We looked for a crystal among 15 crystals of space group P2/m whose band gap is 5.53 eV, with a tolerance of 0.20 eV. Each candidate was calculated in turn with r2SCAN in GPAW. Here is the mean atomic mass of each candidate, which is known before the search starts.

\begin{tabular}{lr}
\hline
candidate & mean atomic mass (u) \\
\hline
CaY2Se4 & 76 \\
LaYCu2O4 & 52 \\
Zr3HfSn4S16 & 60 \\
VW2MoSi8 & 62 \\
Al5In3 & 60 \\
Sc5InN6 & 35 \\
CoCuAu2Sn4 & 124 \\
Nb2NiPt & 110 \\
HfCd4SiO8 & 56 \\
Co2CuPtO4 & 55 \\
Pb6SeS5 & 124 \\
Y6ScBN8 & 44 \\
Ca5ZnO6 & 30 \\
Mg3CdF8 & 28 \\
Zr2HfTiN4 & 58 \\
\hline
\end{tabular}

Among crystals of space group P2/m, earlier results show that a smaller band gap is mostly found where the mean atomic mass is higher. This guided our choice.

For Y6ScBN8, our first candidate, we get a band gap of 0.74 eV.

The result is too low. Mg3CdF8, with a mean atomic mass of 28 u, is a candidate with a lower mean atomic mass, and it gives 5.58 eV.

This matches 5.53 eV within the tolerance, so the search is over.